To find which of 10 crystals of space group Pm-3m has a volume per atom of 35.068 Å³ within 0.900 Å³, I calculated the candidates one by one with PBE in VASP 6.6.1.

The table below gives the known mean atomic mass for every candidate.

| candidate | mean atomic mass (u) |
|---|---|
| MgZn3Se4 | 67.0 |
| Co3SnC | 61.5 |
| Ca3GeAs | 53.6 |
| Zn8Ag7Au | 92.2 |
| Ba3SiO | 91.2 |
| SnPb3Te4 | 156.3 |
| Na3TlTe3 | 93.7 |
| Zn3CdF8 | 38.4 |
| Cd3PbSe4 | 107.5 |
| Ag3SI | 96.5 |

I picked the next candidate using a trend seen in earlier results for crystals of space group Pm-3m, where those with a higher mean atomic mass mostly also have a larger volume per atom. The first candidate is Zn8Ag7Au, whose volume per atom comes out as 16.140 Å³. To raise the result, I turned to SnPb3Te4, which has a higher mean atomic mass of 156.3 u. Its result is 34.714 Å³. The search therefore ends here, with this crystal as the one sought.